### Dependence of the volume per atom of ZnBeS2 (P3m1) on strain along [0001] under uniaxial stress

For ZnBeS2 (P3m1), the aim is a volume per atom of 16.267 Å³ within 0.020 Å³, reached by varying the strain along [0001] under uniaxial stress. The runs use LDA in GPAW 26.7.0. Calculations are available only at the settings -2, -1, 0, +1 and +2 %.

The search begins at 0 %, where the result is 16.174 Å³.

The value obtained so far is too low. Since stretching a crystal usually gives it more volume, the next run uses +2 %, which gives 16.355 Å³.

By a linear estimate through the last two points, the target lies at about +1.0 %. The next run therefore uses +1 % and gives 16.263 Å³.

With 16.263 Å³ at +1 %, the target of 16.267 Å³ is reached after three runs.